Workflow record: minimum direct gap of H5SeC9ClO (P-1) controlled by pressure

At which pressure would the minimum direct gap of H5SeC9ClO (P-1) come to 1.07 eV, within 0.01 eV? This was determined by r2SCAN+rVV10 calculations in VASP. The crystal structures had been relaxed with r2SCAN+D3(BJ) before these calculations. The workflow allowed runs at 0, 1, 2 and 4 GPa and at no other settings.

At 2 GPa, the first run gave 1.16 eV.
The value was above the target. Since one run gave no direction, a second run followed at 0 GPa, giving 1.29 eV.
A linear estimate from the last two runs put the target at about 3.4 GPa, so the next run was made at the nearest available setting, 4 GPa. It gave 1.07 eV.
The result lay close enough to the target of 1.07 eV, so the search stopped here.